Which of the crystals of space group P-4m2 has the wanted elastic constant C11

One candidate at a time, LDA runs in CP2K look for a crystal among 11 crystals of space group P-4m2 with an elastic constant C11 of 176.5 GPa, within 3.0 GPa. The mean nearest-neighbour distance of every candidate is known from earlier calculations and listed below.

\begin{tabular}{lr}
\hline
candidate & mean nearest-neighbour distance (Å) \\
\hline
In2SbP & 2.623 \\
AlGa3P4 & 2.342 \\
SiSnS4 & 2.269 \\
AlInP2 & 2.403 \\
CuInS2 & 2.316 \\
SiGeS4 & 2.178 \\
Ga2PN & 2.089 \\
KYMgN2 & 2.377 \\
GaAlAs2 & 2.435 \\
GaAlP2 & 2.345 \\
Ga2SbAs & 2.504 \\
\hline
\end{tabular}

Since a larger mean nearest-neighbour distance has mostly meant a lower elastic constant C11 for crystals of space group P-4m2 in earlier results, the next candidate is picked by its mean nearest-neighbour distance. Starting with GaAlP2, the calculated elastic constant C11 is 169.4 GPa. To go up, the next choice is CuInS2, whose mean nearest-neighbour distance of 2.316 Å is smaller. It gives 132.3 GPa. Moving away from the target, CuInS2 shows that mean nearest-neighbour distance is not the only factor. The search goes on. Since the result falls short of the target, the next candidate is chosen with a smaller mean nearest-neighbour distance. This is SiGeS4, with a mean nearest-neighbour distance of 2.178 Å, and its calculation yields 178.5 GPa. The result meets the target of 176.5 GPa, which ends the search with this crystal.